Crystals of space group Fm-3m with a given minimum direct gap

Which of 10 crystals of space group Fm-3m has a minimum direct gap of 4.881 eV, within 0.100 eV? The minimum direct gap is calculated with PBEsol in FLEUR, one candidate at a time. The crystal structures were relaxed beforehand with r2SCAN. For every candidate the mean atomic mass is available beforehand:

```
candidate,mean atomic mass (u)
Sr2TaAlO6,48
CaTiF6,25
Na2PtI6,111
K2SiF6,24
TiSnF6,35
Rb2ZrCl6,53
Li2TaNbO6,38
Ba2ZrTiO6,51
ZrSn2PbO6,63
Cs2SnCl6,66
```

The candidates are crystals of space group Fm-3m. Earlier results for crystals of space group Fm-3m indicate that a higher mean atomic mass mostly comes with a smaller minimum direct gap, and this guides which candidate is tried.

The search begins with TiSnF6, whose minimum direct gap comes out at 2.630 eV. Too low: the search moves to a lower mean atomic mass, choosing K2SiF6 (24 u). The result is 7.588 eV. Linear estimate: a mean atomic mass of about 30 u. The nearest remaining candidate, CaTiF6 (25 u), gives 4.879 eV. This crystal is the one sought, and the search ends after three runs.